Runs with rigid-ion Morse in LAMMPS are used to locate the biaxial strain in the (100) plane at which the mean nearest-neighbour distance of Si2SnO6 (C2/c) equals 1.6384 Å, within 0.0004 Å. Only the following settings are open for runs: -1, -0.5, 0, +0.5 and +1 %.

Starting at 0 %, the result is 1.6421 Å.

So far the value is too high. The next run uses -1 %, chosen because stretching a crystal usually moves its atoms apart. It gives 1.6382 Å. That meets the target 1.6384 Å within tolerance. Search stopped after two runs.